## Band gap across crystals that contain barium: searching for a target value

We have 11 crystals that contain barium and want the one whose band gap is 2.40 eV, give or take 0.10 eV. Each candidate is calculated separately with HSE06 in VASP 6.6.1. The mean atomic mass is already known for every candidate, as listed below.

\begin{tabular}{lrr}
\hline
candidate & structure & mean atomic mass (u) \\
\hline
Ba2Ca2BiSbS & I4mm & 102.52 \\
BaZnO2 & R-3m & 58.68 \\
BaTiS4 & C2/c & 52.24 \\
BaMgF4 & Cmc2\_1 & 39.60 \\
BaZnO2 & Cmcm & 58.68 \\
Ba3Se2S & Immm & 100.33 \\
BaGe2PbO6 & Fm-3m & 58.58 \\
Ba4TiRuO8 & Cmmm & 59.02 \\
BaPb3 & Cu3Au type & 189.73 \\
Ba2GaIn3O8 & P3 & 58.35 \\
BaBiO3 & R-3 & 78.86 \\
\hline
\end{tabular}

Among crystals that contain barium, a higher mean atomic mass has mostly gone together with a smaller band gap in earlier results, and we can use that to pick candidates.

Starting with BaBiO3, the result is 0.98 eV. To bring the value up, the next candidate needs a lower mean atomic mass. That is BaTiS4, with 52.24 u, which gives 2.33 eV. So this crystal is the one, found after two runs.